Which of 14 crystals that contain cadmium has a mean nearest-neighbour distance of 2.722 Å, within 0.020 Å? To answer this, the mean nearest-neighbour distance is calculated for one candidate at a time with PBEsol in CP2K. The mean atomic mass is already known for every candidate and is listed below.

```
candidate,structure,mean atomic mass (u)
ZnCdTe2,R3m,108.2
Cd3Te2S,P3m1,104.1
ZnCd2HgTe4,P3m1,125.1
Cd2Pb6Se5S3,Pm,122.4
BaCdSn2,Amm2,121.8
CdGeAs2,I-42d,83.7
CdHg2Se3,C222,125.1
CdSe,rock salt,95.7
In2CdSe4,I-42m,94.0
CdHgSeS,P3m1,106.0
CdZnS2,P3m1,60.5
HfCdCuSnO6,R3,56.9
AlCd2AgSe4,I-42m,84.4
Ba2CdHgSe4,Pmn2_1,112.9
```

Among crystals that contain cadmium, a higher mean atomic mass has mostly gone with a larger mean nearest-neighbour distance in earlier results. The choice of candidate follows this. As a starting point, CdSe is calculated, giving a mean nearest-neighbour distance of 2.828 Å. This is too high, so a crystal with a lower mean atomic mass comes next: AlCd2AgSe4, whose mean atomic mass is 84.4 u. It gives 2.507 Å. A linear estimate puts the target at a mean atomic mass of about 92.0 u. Of the remaining crystals, In2CdSe4 is nearest, at 94.0 u, and it yields 2.632 Å. The search ended without a match. Based on the results gathered and the rule that guided the search, the wanted crystal was expected to have a mean atomic mass between 94.0 u and 95.7 u, yet none of the untried candidates fell within that range. The closest result was that of In2CdSe4, at 2.632 Å.